**Minimum direct gap of TaNbO5 (C2/m) as a function of strain along [010] under uniaxial stress**

At which strain along [010] under uniaxial stress does the minimum direct gap of TaNbO5 (C2/m) come to 2.221 eV, within a tolerance of 0.003 eV? This is established through calculations with AM05 using SIESTA 5.4.2. Structural relaxation preceded these calculations and was performed with r2SCAN. Calculations can be performed only at the following settings: -3.6, -2.4, -1.2 and 0 %.

A first calculation is carried out at -3.6 % and returns 2.229 eV. At the limit of the range the value obtained was higher than required. The search therefore moves inward to -1.2 %, for which the calculation gives 2.139 eV. The target lies between the results at -3.6 % and -1.2 %. The next run is therefore made at -2.4 %, between these two settings, and gives 2.216 eV. Although the results for the adjacent settings -3.6 % and -2.4 % enclose the target of 2.221 eV, both lie outside the tolerance. Of the two, -2.4 % gives the closer value, 2.216 eV. On a linear interpolation the target would be reached at about -2.9 %.

The runs described above are listed in the following table in the order in which they were carried out.

| strain (%) | minimum direct gap (eV) |
|---|---|
| -3.6 | 2.229 |
| -1.2 | 2.139 |
| -2.4 | 2.216 |